Of 16 crystals that contain cadmium, the one whose band gap equals 2.2 eV to within 0.1 eV is to be identified. Calculations are done singly, with PBE+D3(BJ) using GPAW. The geometries were not relaxed in these calculations but taken from an earlier relaxation with r2SCAN.

As a guide, the mean atomic mass of each candidate is tabulated below.

| candidate | structure | mean atomic mass (u) |
|---|---|---|
| Mg3Zn3Cd2Te8 | Cmm2 | 95 |
| Mg3CdSe4 | Cm | 63 |
| CaCdC2O6 | P2_1/c | 27 |
| Zn2CdSeS2 | P3m1 | 64 |
| MgZn2CdO4 | C2 | 41 |
| Cd5HgS6 | Cm | 80 |
| MgCdSn2S4 | Cmmm | 63 |
| Cd2TeSe | Cm | 108 |
| Mg3CdO4 | Pm-3m | 31 |
| CaMg2CdSe4 | Cm | 65 |
| CdSb2 | Pna2_1 | 119 |
| Mg3Zn3Cd2S8 | Cmm2 | 47 |
| Cd2TeSe | P-4m2 | 108 |
| Mg3CdSe2S2 | Cm | 51 |
| CdAs2 | I4_122 | 87 |
| CdO | rock salt | 64 |

Previous results for crystals that contain cadmium point to an opposing tendency, namely that a higher mean atomic mass mostly accompanies a smaller band gap. This informs the choice.

Starting with Cd5HgS6, the result was 0.8 eV. The result falls short of the target. The next candidate is therefore Mg3Zn3Cd2S8, whose mean atomic mass is lower at 47 u. Its result was 2.2 eV. The result matches the target of 2.2 eV, so this is the crystal that was looked for. The search took two runs.